## Tuning the maximum zone-centre phonon frequency without LO shift of HfI2F2 (Cmmm) by pressure

The aim is the pressure at which HfI2F2 (Cmmm) has a maximum zone-centre phonon frequency without LO shift of 484.5 cm⁻¹, within 2.0 cm⁻¹. Runs with PET-OMAD-S+D3(BJ) in UPET are used to find it. The available settings are limited to 0, 0.5, 1 and 1.5 GPa.

The search starts at 0 GPa, which gives 445.4 cm⁻¹. An end-of-range setting was used first. Its value was too low, and only one direction was left open. The next run, at 0.5 GPa, gave 459.5 cm⁻¹. By a straight line through the two latest values, the target lies at about 1.39 GPa. At 1.5 GPa, the nearest setting, the result is 485.4 cm⁻¹. This meets the target of 484.5 cm⁻¹ within the tolerance, and the search stops after three runs.